## Search among films that contain nickel for a given density of states near the Fermi level

The task is to find, among 12 films that contain nickel, one with a density of states near the Fermi level of 0.43 states/eV per atom within 0.04 states/eV per atom. Candidates are calculated one by one with PBE in Quantum ESPRESSO. Earlier calculations give the mean nearest-neighbour distance of each candidate:

```
candidate       crystal structure                     film  mean nearest-neighbour distance (Å)
LaNiBN(001)                P4/nmm                   14.9 Å                               1.9142
NiPdGe(100)                P4/nmm                    3.6 Å                               2.4461
NiCu4(001)                   C2/m                   10.9 Å                               2.4900
NiCu3Pt(001)                    –  13 Å, Pt at the surface                               2.5090
Ni2Au(100)                   C2/m                    6.5 Å                               2.5361
Al2Ni3Sb2(010)                 Cm                    9.8 Å                               2.4784
NiRu(101)                  P4/mmm                    8.5 Å                               2.4955
Ni2Ir4P3(111)                   –  10 Å, Ni at the surface                               2.3655
Hf2NiRu(110)               P4/mmm                    6.8 Å                               2.7000
CoNiSiGe(010)              Pmc2_1                   17.8 Å                               2.2952
NiBi2(001)                   C2/m                   16.4 Å                               2.6745
Ni2CuSn(001)                 Cmcm                    6.5 Å                               2.5707
```

For films that contain nickel, earlier results link a larger mean nearest-neighbour distance to a higher density of states near the Fermi level in most cases. The choice of the next candidate follows this trend. The search starts with Al2Ni3Sb2(010), which gives 0.52 states/eV per atom. Since the value lies above the target, NiPdGe(100) is chosen next for its smaller mean nearest-neighbour distance of 2.4461 Å. It yields 0.53 states/eV per atom. The rule of thumb fails for NiPdGe(100), whose result moved away from the target. The mean nearest-neighbour distance does not settle the matter alone. Since the value lies above the target, Ni2Ir4P3(111) is chosen next for its smaller mean nearest-neighbour distance of 2.3655 Å. It yields 0.41 states/eV per atom. Its result meets the target of 0.43 states/eV per atom within the tolerance, and the search among the crystals ends.